The question is which of 15 crystals that contain strontium reaches a formation energy of -0.8671 eV/atom, within 0.1000 eV/atom. I compute the candidates one by one with PBEsol in the unnamed code. Below, the candidates are listed with their known mean atomic mass.

```
candidate      structure  mean atomic mass (u)
Sr3Ta2NbO9         P-3m1                    57
Sr3TeO6              R-3                    49
Sr2MgS3            P-3m1                    49
Sr2ZrTaO6           I4/m                    54
Sr2HfTaO6         P4/mmm                    63
SrCaSbI             Pmmm                    94
Sr6GeSnO2         P4/mmm                    75
SrGa2Ir3          P6/mmm                   134
SrZnCuGe2          I-4m2                    72
Sr2TiNbO6           I4/m                    41
Ba2SrZr3O9          Pmm2                    52
Ba2SrCaLi4Bi4       C2/m                   106
Ba2SrRuS6            R-3                    66
Sr2CaMoO6           I4/m                    41
SrCaTi2O6             R3                    32
```

In earlier results for crystals that contain strontium, the formation energy mostly rises with the mean atomic mass, so a higher mean atomic mass points to a higher formation energy. I picked candidates on that basis.

The first candidate is SrCaTi2O6, with a formation energy of -3.1745 eV/atom.

Since the value is below the target, I choose SrCaSbI, whose mean atomic mass is higher at 94 u. Its result is -1.2955 eV/atom.

A linear estimate gives a mean atomic mass of about 108 u. The nearest remaining candidate is Ba2SrCaLi4Bi4 with 106 u, and its result is -0.8694 eV/atom.

This crystal meets the target of -0.8671 eV/atom, which ends the search.